This search covers 10 crystals that contain potassium and looks for an elastic constant C12 of 24 GPa within 3 GPa, using LDA as implemented in SIESTA for one candidate after another. The following table collects the mean nearest-neighbour distance of the candidates from earlier calculations.

```
candidate	structure	mean nearest-neighbour distance (Å)
KZnF3	cubic perovskite	2.16
KTaO3	cubic perovskite	2.14
KBa2BrO6	Fm-3m	2.09
KAlO2	Fd-3m	2.11
KNbO3	R3m	2.09
K2BaS2	P-3m1	3.04
KLiSe	P4/nmm	2.80
KCoF3	cubic perovskite	2.14
KNaSe	P4/nmm	3.02
K2InAgCl6	Fm-3m	2.71
```

Among crystals that contain potassium, a larger mean nearest-neighbour distance mostly goes with a lower elastic constant C12, according to earlier results. This tells us where to look first.

We start with KNbO3, which gives 131 GPa. That is too high, so next we take a crystal with a larger mean nearest-neighbour distance: K2BaS2, whose mean nearest-neighbour distance is 3.04 Å. It gives 26 GPa. This is within the tolerance, so the search ends with this crystal after two runs.